We vary the pressure for AlB5N6 (Cm). The goal is a lattice parameter a of 14.0463 Å, within 0.0100 Å. The calculations use GFN1-xTB in tblite. The calculations can be done only at 0, 4, 8 and 16 GPa.

We begin with 0 GPa. This gives 14.1026 Å. Our value is too high. It is known that pressure usually shortens the lattice parameters. This points to 4 GPa as the next setting. With 4 GPa, the value is 14.0426 Å. The value lies within the tolerance. We stop after two runs. By interpolation between the runs, the value 14.0463 Å lies at about 3.75 GPa.